### Finding a target change in volume per atom among point defects in crystals that contain carbon

Here we search 12 point defects in crystals that contain carbon for a change in volume per atom of 4.20 %, allowing 0.10 %. The calculations use PET-MAD-S 1.6 in UPET and treat one candidate at a time. For reference, we list the distance to the site's neighbours of each candidate. These values come from earlier calculations.

```
candidate   crystal structure                      defect  mean distance to neighbours (Å)
Hf3Ta2NbC6               Pmm2                     16.7% N                             2.27
MoSiC2                   P3m1   P-doped, cell of 48 atoms                             2.29
TaWC                     P3m1   O-doped, cell of 27 atoms                             2.22
SiSnC                    P3m1  In-doped, cell of 24 atoms                             2.27
Ta2NbC3                 P-3m1  Ti-doped, cell of 24 atoms                             2.21
NbSiC2                     Pm                      10% Ta                             2.16
HfTi2C3                 P-3m1                     12.5% W                             2.18
HfTi2CN2               I4/mmm  Se-doped, cell of 30 atoms                             2.47
HfTiCN                    R3m                     14.3% O                             2.30
TaNb3C4                  C2/m                     12.5% H                             2.27
Zr2Al4C5                 R-3m   N-doped, cell of 33 atoms                             2.05
Ti4TaAl2C3                R3m   S-doped, cell of 40 atoms                             2.27
```

In earlier results for point defects in crystals that contain carbon, crystals whose distance to the site's neighbours is larger mostly have a change in volume per atom that is larger. This gives us a reasonable order in which to try the candidates.

The calculation for Hf3Ta2NbC6 with 16.7% N comes first and gives -0.65 %. We are below the target, and a crystal with a larger distance to the site's neighbours comes next: Se-doped HfTi2CN2, at 2.47 Å. Its result is 4.23 %. That matches the target of 4.20 %, so this is the crystal we wanted, and the search is complete after two runs.